This memo describes a search for the number of layers at which CaH2O2 (P-3m1) has an electron affinity of 0.657 eV, within 0.006 eV. Each run is a calculation with r2SCAN+D3(BJ) in GPAW 26.7.0. The crystal structures had been relaxed with PBE+D3(BJ) before these calculations were run. Only the settings 1, 2, 3 and 4 layers can be used for the calculations.

A first run at 2 layers gives 0.690 eV. This is too high, and one run alone does not show which way to go, so a second run is made at 3 layers. It gives 0.660 eV. This is within the tolerance, so the search ends here after two runs.